### Which biaxial strain in the (001) plane gives KLaTi2O6 (Amm2) the wanted volume per atom

We searched for the biaxial strain in the (001) plane that gave KLaTi2O6 (Amm2) a volume per atom of 12.063 Å³, within 0.010 Å³. The calculations used PET-OMAD-S in UPET. We could run the calculations at -0.5, 0, +0.5 and +1 % and at no other settings.

We started at +1 %. The result was 12.153 Å³. So far the result was too high. It is known that stretching a crystal usually gives it more volume. That pointed to 0 % as the next setting. The run gave 11.984 Å³. From the last two runs, a straight line gave about +0.47 %. We took +0.5 %, the closest available. It gave 12.067 Å³. That met the tolerance. The search was over after three runs.

The table below lists all runs in the order they were made.

```
strain (%)  volume per atom (Å³)
1                         12.153
0                         11.984
0.5                       12.067
```